Effect of biaxial strain in the (010) plane on the band gap of Ta2O5 (Cmmm)

This section determines, by PBEsol calculations in SIESTA, the biaxial strain in the (010) plane for which the band gap of Ta2O5 (Cmmm) is 2.12 eV, within 0.01 eV. Results may be obtained at -1.5, -1, -0.5 and 0 %, but not at intermediate or other settings.

The first run, at -1 %, gives 2.09 eV. With the value too low and the trend unknown, the next run is placed at -1.5 %, giving 2.12 eV. This result lies within the tolerance, and the search ended.